Target: a surface energy of 0.665 J/m² (within 0.080 J/m²) among 15 films that contain aluminium. Candidates are calculated one at a time with SevenNet-0+D3(BJ) using SevenNet 0.13.0.

For each candidate, the mean nearest-neighbour distance is known from earlier calculations:

```
candidate,crystal structure,film,mean nearest-neighbour distance (Å)
Sc4AlN5(100),C2/m,18.2 Å,2.110
Sc3AlIn2N6(100),C2/m,13.5 Å,2.155
Al2Ga2InP5(100),Imm2,5.9 Å,2.362
AlGaO3(11-20),R3c,7.3 Å,1.852
GaAlSb2(11-20),P3m1,8.7 Å,2.645
GaAlP2(11-20),P3m1,7.7 Å,2.333
AlN(10-10),wurtzite,13.5 Å,1.848
AlIn2SbAs2(010),Imm2,6.5 Å,2.587
Al2AsP(11-20),P3m1,5.9 Å,2.369
AlGa2Sb3(11-20),P3m1,4.3 Å,2.632
Al2SiGeO7(010),Cm,7.8 Å,1.727
Al4C3(10-11),R-3m,8.7 Å,1.960
AlInO3(100),C2/m,6.3 Å,1.863
Al2O3(11-20),R-3,9.6 Å,1.819
InAlN2(110),I-42d,8.4 Å,1.921
```

Earlier results for films that contain aluminium show that those with a larger mean nearest-neighbour distance mostly have a lower surface energy. This trend guides the choice of candidates, and it applies only to films that contain aluminium. Al4C3(10-11) comes first and gives 1.883 J/m². The next candidate, Al2Ga2InP5(100), has a larger mean nearest-neighbour distance of 2.362 Å and gives 0.989 J/m². Linear estimate: a mean nearest-neighbour distance of about 2.508 Å. The nearest remaining candidate, AlIn2SbAs2(010) (2.587 Å), gives 0.630 J/m². With this result the crystal meets the target of 0.665 J/m², after three runs in all.